The target was a density of 4.99 g/cm³, within 0.40 g/cm³, among 10 crystals that contain carbon. Calculations used PBE in Quantum ESPRESSO, one candidate at a time.

The mean atomic mass of each candidate was already known and is listed below.

```
candidate  structure  mean atomic mass (u)
Ta3CN2          Amm2                 97.15
VGaC2            R3m                 36.17
Ca3TiAs2C      P-6m2                 47.14
Ge2C            P3m1                 52.42
TiTa5C6         Pmmm                 85.39
TiMoC2         P-6m2                 41.96
W4CS           I-4m2                129.91
NbMoCN        P6_3mc                 53.72
TiW2Si2C5        R3m                 53.18
TaNbCN        P4/mmm                 74.97
```

For crystals that contain carbon, earlier results indicated that the density was mostly higher when the mean atomic mass was higher. Candidates were picked on that basis.

For NbMoCN, the first candidate, the result was 8.33 g/cm³. Too high. A lower mean atomic mass was sought, and VGaC2, at 36.17 u, gave 4.93 g/cm³. With this result inside the tolerance, the crystal was identified and no further candidates were examined. The search used two runs.